### Biaxial strain in the (001) plane needed to reach a target volume per atom in GaP (zinc blende)

For GaP (zinc blende), the question is which biaxial strain in the (001) plane gives a volume per atom of 20.43 Å³, within 0.03 Å³. Calculations with PBEsol, run in Quantum ESPRESSO, are used to answer it. Calculations are available only at the following settings: -1.6, -0.8, 0, +0.8 and +1.6 %.

The search starts at -1.6 %, and the value there is 19.73 Å³. Because stretching a crystal usually gives it more volume, a result that is too low tells us which side to search on. The next run uses 0 % and gives 20.08 Å³.

From the last two runs, a linear estimate places the target at roughly +1.60 %. The next run is at +1.6 %, the closest available setting, and yields 20.43 Å³. That result is close enough to the target of 20.43 Å³, and no further runs are needed.